### Searching crystals of space group Fm-3m that contain fluorine for a wanted minimum direct gap

Let's search 10 crystals of space group Fm-3m that contain fluorine for one whose minimum direct gap comes to 2.7 eV, within 0.2 eV, calculating one candidate at a time with PBEsol in VASP.

Earlier calculations have the formation energy for all the candidates, listed below.

```
candidate  formation energy (eV/atom)
K2SnF6                         -2.715
Cs2SiF6                        -3.214
NaSbF6                         -2.543
Rb2SiF6                        -3.197
CaSiF6                         -3.534
RbKCd2F6                       -2.420
K2SiF6                         -3.190
CaTiF6                         -3.663
SbF3                           -1.974
Cs2NiF6                        -2.249
```

Earlier results for crystals of space group Fm-3m that contain fluorine show that those with a higher formation energy mostly have a smaller minimum direct gap, so we use that to choose.

Starting with CaSiF6, we get a minimum direct gap of 7.5 eV.

The value is too high. A crystal with a higher formation energy is taken next, Cs2NiF6 (-2.249 eV/atom), and gives 1.8 eV.

Taking a straight line through the last two results, the target lands at a formation energy near -2.452 eV/atom, so we try RbKCd2F6, at -2.420 eV/atom, and get 3.0 eV.

So this is where the search ends up after three runs. From the results so far and the rule we used to steer it, the crystal we want should have a formation energy between -2.420 eV/atom and -2.249 eV/atom, with 2.7 eV as the goal. None of the candidates we haven't tried yet falls inside that range. The closest result was for RbKCd2F6, at 3.0 eV.